Which of 14 crystals that contain cadmium has a formation energy of -0.8772 eV/atom, within 0.0700 eV/atom? This is found by calculations with LDA in Quantum ESPRESSO 7.5, one candidate at a time. The table below gives the known mean atomic mass of every candidate.

| candidate | mean atomic mass (u) |
|---|---|
| LiCdAuSn (F-43m) | 108.8 |
| ZnCd2Hg3Te6 (Cm) | 138.1 |
| CdTiO3 (R-3) | 41.7 |
| MgCdSe2 (R3m) | 73.7 |
| CdPtPb (Imma) | 171.6 |
| MgZn2CdO4 (P4mm) | 41.4 |
| Cd4GeTe2S3 (I4mm) | 87.4 |
| Cd2SeS (P3m1) | 84.0 |
| In2CdTe4 (I-4) | 121.8 |
| CdAu2SiTe4 (I-42m) | 130.6 |
| Cd4PbSeS4 (I-4m2) | 86.4 |
| CdPbSe2 (P3m1) | 119.4 |
| CdNiF4 (P4/mmm) | 41.2 |
| MgCdPbO4 (Imma) | 58.3 |

Among crystals that contain cadmium, a higher mean atomic mass has mostly been found together with a higher formation energy. The choice of candidates is guided by this.

The first choice is Cd4PbSeS4, with a result of -0.5566 eV/atom. The value is too high. The next candidate, MgCdPbO4, has a lower mean atomic mass (58.3 u). For it, -1.6855 eV/atom is obtained. The last two results are joined by a straight line. It meets the target near a mean atomic mass of 78.4 u. So MgCdSe2 is taken, at 73.7 u, and gives -0.8792 eV/atom. The crystal sought has therefore been found.